Using r2SCAN in VASP, I looked for the biaxial strain in the (100) plane that brings the strain normal to the plane of ZrTiPd2Si4 (Pm) to 2.36 %, to within 0.20 %. Keep in mind that we can run it at -2, -1, +1 and +2 %, and at no other setting.

I started at −1 %, which gave 1.13 %. Up to now the value is too low. It is known that a crystal that is stretched in a plane usually gets thinner across it. Following that, the search moves on to −2 %, where the result is 2.32 %. That meets the target within the tolerance, so there was no need to go further. In all, the search used two runs.